## Matching a required formation energy within crystals of space group R3

This section searches 9 crystals of space group R3 for a formation energy of −2.164 eV/atom ± 0.090 eV/atom. Calculations use PBE in VASP 6.6.1, one candidate at a time. The mean nearest-neighbour distance of each candidate is known from earlier calculations:

```
candidate   mean nearest-neighbour distance (Å)
CrCuGe2O6                                  1.92
LaGaIn2O6                                  2.10
LuY3O6                                     2.22
ScAlGa2O6                                  1.94
Nb3AlPtMo3                                 2.60
Mg2TiGeS6                                  2.42
ScTiBi2O6                                  2.09
Ni2CuTeO6                                  2.00
Ta3Nb3HgSn                                 2.72
```

Trend used for selection, valid for crystals of space group R3: a larger mean nearest-neighbour distance usually goes with a higher formation energy, according to earlier results.

First calculated: LaGaIn2O6, with a formation energy of −2.061 eV/atom.

The result exceeds the target. The next choice, ScTiBi2O6, has a smaller mean nearest-neighbour distance of 2.09 Å and gives −2.181 eV/atom.

This crystal fits the search, which ends after two runs.